Question: which of 14 crystals of three elements has a shear modulus of 103.55 GPa, within 4.00 GPa? The shear modulus is calculated one candidate at a time with PET-OMAD-S in UPET.

The table lists the mean nearest-neighbour distance of each candidate, taken from earlier calculations.

```
candidate  structure  mean nearest-neighbour distance (Å)
YGaSn          P-62m                                 2.79
ScNbGe4         F222                                 2.68
TaNbN         P4/nmm                                 2.20
InBSb2          P3m1                                 2.43
Ga3In2P5        Imm2                                 2.39
Si5SnC2           Cm                                 2.04
Li3LaAg4       Im-3m                                 2.95
Pb4IBr7           Cm                                 3.02
CrW2O9         P-3m1                                 1.84
Al2BP3          Imm2                                 2.11
AlInO3           R3c                                 1.93
NbAl2Ru3       P-3m1                                 2.60
HfZnCu2      Heusler                                 2.64
MgGeSe3          R-3                                 2.56
```

The choice of candidates follows a trend seen earlier for crystals of three elements. Those with a larger mean nearest-neighbour distance mostly have a lower shear modulus.

Starting with MgGeSe3: 21.99 GPa. Too low. CrW2O9, whose mean nearest-neighbour distance is 1.84 Å, is smaller in mean nearest-neighbour distance and gives 103.77 GPa. The result is close enough to 103.55 GPa, and the search ends with this crystal.